# The density across crystals that contain tin and the crystal closest to a target

The task: find, among 12 crystals that contain tin, a crystal whose density is 7.258 g/cm³ within 0.200 g/cm³. We run SevenNet-0 in SevenNet, one candidate at a time. The mean atomic mass of each candidate is already known and listed here.

```
candidate     structure  mean atomic mass (u)
V3Sn           P6_3/mmc                  67.9
ScSn2BiO6          Amm2                  58.7
SiGeSn2O8          C2/m                  38.8
GeSn3O8            Cmmm                  46.4
SiGe2Sn3O12          P2                  40.1
HfSn3O8              P2                  55.2
TiZn2SnO6            R3                  39.3
TiSi2SnO8         P-4m2                  29.2
ZnCdGeSnO6           R3                  46.5
Ba3NbSn2O9        P-3m1                  59.1
AlCuSnO4           Imma                  39.0
Li2MgSnSe2S2         Pc                  47.4
```

Among crystals that contain tin, a higher mean atomic mass has mostly gone with a higher density in earlier results. That guides which candidate we try.

The first candidate is Li2MgSnSe2S2, and its density comes out as 3.197 g/cm³.

That is too low, so the next pick has a higher mean atomic mass: V3Sn, at 67.9 u. It gives 7.207 g/cm³.

So this crystal is the one we were looking for.